# A crystal of the required lattice thermal conductivity at 300 K among crystals of space group P-3m1

Out of 10 crystals of space group P-3m1, the aim was to find one with a lattice thermal conductivity at 300 K of 16.18 W/(m K), allowing 0.40 W/(m K). Candidates were calculated one after another with PET-OMat-S+D3(BJ) in UPET 0.3.1.

The known mean atomic mass of each candidate is given below.

```
candidate	mean atomic mass (u)
SrMg2Sb2	75.95
CaMg2As2	47.71
BaMg2P2	49.58
BaCd2P2	84.82
CaMg2Bi2	101.33
Y2SO2	48.37
CaMg2N2	23.34
La2SO2	68.38
Sc2GaN3	33.61
Al2GaN3	27.62
```

Earlier data on crystals of space group P-3m1 showed a higher mean atomic mass mostly paired with a lower lattice thermal conductivity at 300 K. The next candidate was chosen with this in mind.

The search started with CaMg2As2. Its lattice thermal conductivity at 300 K was 6.87 W/(m K).

The last value fell short of the target, so CaMg2N2, with its lower mean atomic mass of 23.34 u, was calculated next, giving 16.28 W/(m K).

This crystal met the target within the tolerance, and the search ended after two runs.